## Target band gap of WS2 (P6_3/mmc): search over the number of layers

At which number of layers does WS2 (P6_3/mmc) reach a band gap of 1.307 eV, within 0.030 eV? This is answered with PBE+SOC calculations in GPAW. All crystal structures had previously been relaxed using PBE+D3(BJ). Only the settings 1, 2, 3 and 4 layers are available for calculation.

Starting at 1 layer, the result is 1.618 eV.

A value that is too high at the end of the range leaves only one direction open. This was the case for the first run. The next run used 2 layers. The calculation gave 1.288 eV.

The target is met within the tolerance. The search ends with this run.